# Which of the films that contain antimony has the wanted electron affinity

Aim: among 9 films that contain antimony, find one with an electron affinity of 4.06 eV, within 0.08 eV. Candidates are calculated one by one with PBEsol in VASP 6.6.1.

Earlier calculations already provide the mean nearest-neighbour distances of the candidates, shown here:

```
candidate         crystal structure                    film  mean nearest-neighbour distance (Å)
BiSbTe2S(010)                    Cm                   8.4 Å                               2.6981
AlGaSbAs(11-20)                   –  8 Å, Sb at the surface                               2.4731
Na3Sb(0001)                P6_3/mmc                   9.5 Å                               3.0825
Al4GaSb4P(11-20)                R3m                   6.4 Å                               2.5670
AlGa2Sb3(010)                  Imm2                  19.5 Å                               2.6436
KCdSb(100)                   P4/nmm                  19.2 Å                               3.0917
Al2B2SbAs3(010)                  Cm                   3.7 Å                               2.1315
InAlSb2(110)                  I-42d                   9.0 Å                               2.7022
K3Sb(0001)                 P6_3/mmc                   5.3 Å                               3.5295
```

Earlier results for films that contain antimony show that a larger mean nearest-neighbour distance mostly goes with a smaller electron affinity, which guides the choice.

First up is BiSbTe2S(010), at 4.16 eV.

The result is too high. Next comes InAlSb2(110), whose mean nearest-neighbour distance is larger (2.7022 Å). It gives 4.02 eV.

This crystal is the one the search was looking for.